The Fermi velocity of NbMoCN (P3m1) is to be brought to 3.73 ×10⁵ m/s, within 0.05 ×10⁵ m/s, by adjusting the biaxial strain in the (0001) plane. Each setting is calculated with AM05 using Quantum ESPRESSO 7.5. Calculations are available only at the following settings: -2.4, -1.2, 0, +1.2 and +2.4 %.

Starting at 0 %, the result is 3.59 ×10⁵ m/s. That falls short of the target, but one point alone does not indicate which way to go. A second run at +1.2 % gives 3.38 ×10⁵ m/s.

On a straight line through the two latest runs, the target falls at about -0.8 %. At -1.2 %, the nearest setting, the value is 3.85 ×10⁵ m/s. Here the search finishes with no setting inside the tolerance. The results for -1.2 % and 0 %, which sit next to each other among the available settings, bracket the target of 3.73 ×10⁵ m/s. The nearest result is that of -1.2 %, 3.85 ×10⁵ m/s, and a linear estimate puts the target at about -0.6 %.